Selecting among crystals that contain zinc by band gap

Which of 10 crystals that contain zinc has a band gap of 0.966 eV, within 0.050 eV? The band gap is determined for one candidate at a time with FLEUR using WC. The crystal structures used here had previously been relaxed with r2SCAN.

The following table records the mean atomic mass, already known for every candidate.

```
candidate          mean atomic mass (u)
ZnAl (Fd-3m)                         46
Zn2Ge2AsP3 (C2)                      55
ZnS (zinc blende)                    49
Zn3HgS4 (Pm)                         66
ZnPbSeS (P4/mmm)                     96
ZnAu3 (Cmmm)                        164
Zn3PbS4 (Pm-3m)                      66
MgZn3O4 (Cmmm)                       36
Na2Zn2O3 (P2_1/c)                    32
La2Zn (I4/mcm)                      114
```

The choice of candidates was guided by earlier results for crystals that contain zinc, in which a higher mean atomic mass is mostly accompanied by a smaller band gap.

The search starts with La2Zn, for which the calculation gives 0.000 eV.

As the result falls short of the target, the search turns to a crystal with a lower mean atomic mass, namely Zn3HgS4 (66 u), and obtains 0.994 eV.

As this result meets the target within the tolerance, this crystal is the one being looked for, and the search was complete after two runs.